**Selection of a crystal from crystals of space group Pm for a set formation energy**

Among 13 crystals of space group Pm, a crystal with a formation energy of -2.01 eV/atom, to within 0.06 eV/atom, was sought. Candidates were calculated one after another with PBE+D3(BJ), using VASP.

Previously calculated values of the mean nearest-neighbour distance for the candidates were as follows.

| candidate | mean nearest-neighbour distance (Å) |
|---|---|
| HfWSe2S2 | 2.494 |
| W4As3Te2Cl3 | 2.560 |
| Ti2I2BrCl3 | 2.511 |
| Ti3WSe5S3 | 2.459 |
| Hf4SeS7 | 2.544 |
| TaMoSe2S2 | 2.469 |
| ZnSn5O6 | 2.153 |
| Nb2SbAsO8 | 1.884 |
| Bi2As2Te3Se3 | 2.807 |
| TaNbSeS3 | 2.481 |
| Cd3HgSe4 | 2.653 |
| Nb3SnSe2S6 | 2.485 |
| TiSn3Se5S3 | 2.588 |

Earlier results for crystals of space group Pm showed that those with a larger mean nearest-neighbour distance mostly had a higher formation energy, and this guided the choice of candidates. Starting with Ti2I2BrCl3, the calculation gave -1.45 eV/atom. To lower the result, a candidate with a smaller mean nearest-neighbour distance was selected, namely ZnSn5O6 (2.153 Å). It gave -1.30 eV/atom. Against the expected tendency, ZnSn5O6 gave a value further from the target, so the mean nearest-neighbour distance could not account for everything. Being too high, the result led to the choice of Nb2SbAsO8, a crystal with a smaller mean nearest-neighbour distance of 1.884 Å, which yielded -2.01 eV/atom. The crystal was therefore the one sought, and the search concluded.